Among 11 films with (110) faces that contain molybdenum I want to find one with a surface energy of 2.379 J/m², within 0.060 J/m². The surface energy is computed with PET-OMat-S in UPET 0.3.1 for one candidate after another. From earlier calculations I already know the mean nearest-neighbour distance of each candidate:

| candidate | crystal structure | film | mean nearest-neighbour distance (Å) |
|---|---|---|---|
| CrMo2(110) | I4/mmm | 10.9 Å | 2.55 |
| Ta2CoMo(110) | Heusler | 4.4 Å | 2.53 |
| Ta3Mo3N4(110) | P4mm | 4.3 Å | 2.09 |
| WMo(110) | Cmme | 5.1 Å | 2.50 |
| WMoSi3Ge(110) | P4mm | 6.8 Å | 2.57 |
| NbMo(110) | CsCl type | 9.1 Å | 2.73 |
| NiMoSi(110) | half-Heusler | 7.8 Å | 2.38 |
| Nb3Co2Mo(110) | Fmm2 | 4.2 Å | 2.44 |
| TaWMo(110) | Fmm2 | 6.6 Å | 2.63 |
| CoMo2S4(110) | C2/m | 9.2 Å | 2.30 |
| Ti3Mo4(110) | C2/m | 8.5 Å | 2.54 |

Earlier results for films with (110) faces that contain molybdenum show that those with a larger mean nearest-neighbour distance mostly have a higher surface energy. I use this to guide my choice.

For CoMo2S4(110), the first candidate, I find 0.778 J/m². The value falls short, so I look for a larger mean nearest-neighbour distance and pick NbMo(110), at 2.73 Å. Its result is 2.527 J/m². From a linear estimate based on the last two results, the target should lie near a mean nearest-neighbour distance of 2.69 Å. The closest remaining candidate is TaWMo(110) (2.63 Å). It gives 3.109 J/m². With TaWMo(110) the value went the wrong way, contrary to the rule of thumb. Clearly the mean nearest-neighbour distance does not decide everything, and the search continues. Since the value lies above the target, I choose a crystal with a smaller mean nearest-neighbour distance. This is Nb3Co2Mo(110) (2.44 Å), which gives 2.413 J/m². This is near enough to 2.379 J/m², and I take this crystal as the one sought.